There are 12 crystals of space group R3m that contain phosphorus to choose from, and the one wanted has a maximum zone-centre phonon frequency without LO shift of 328.93 cm⁻¹, to within 10.00 cm⁻¹. Its maximum zone-centre phonon frequency without LO shift is found by calculations with PET-OMAD-S in UPET, done for one candidate after another. For each candidate, the bulk modulus has been calculated before, and the values are given in the table below.

| candidate | bulk modulus (GPa) |
|---|---|
| InBSbP | 73.99 |
| Al2GaInP4 | 76.08 |
| Ga2In3As3P2 | 60.88 |
| Al7SbAs5P | 66.09 |
| In5Sb4P | 44.08 |
| AlInP2 | 73.25 |
| AlBSbP | 86.90 |
| TaNb2WP4 | 177.32 |
| ZnIn4P4S | 64.25 |
| GaBSbP | 86.56 |
| CdRuBiP | 71.70 |
| Ga2In3Sb4P | 46.07 |

Among crystals of space group R3m that contain phosphorus, a higher bulk modulus has mostly been found together with a higher maximum zone-centre phonon frequency without LO shift in earlier results, so this helped decide which candidate to try next. For the first candidate, InBSbP, the calculated maximum zone-centre phonon frequency without LO shift is 678.57 cm⁻¹. Since the result is above the target, a crystal with a lower bulk modulus is chosen next. This is In5Sb4P, whose bulk modulus is 44.08 GPa, and it gives 295.05 cm⁻¹. The last two results give a straight line. The target lies at a bulk modulus of about 46.72 GPa. Of the candidates left, Ga2In3Sb4P is closest (46.07 GPa). It gives 327.70 cm⁻¹. This is within the tolerance of the target, so this crystal is the one that was looked for.